Our aim is to find the biaxial strain in the (0001) plane at which Al2AsP (R3m) has a density of 3.00 g/cm³, within 0.01 g/cm³. To this end we carry out a series of LDA calculations in CP2K 2026.2. We should keep in mind that runs are possible only at 0, +1.5, +3 and +4.5 %.

Our first run is made at 0 % and returns 3.14 g/cm³. So far the result is too high. Physics tells us that stretching a crystal usually lowers its density, and following that hint we move to +3 %, where the value comes out at 3.00 g/cm³. This meets the target of 3.00 g/cm³ within the tolerance, which brings the search to an end.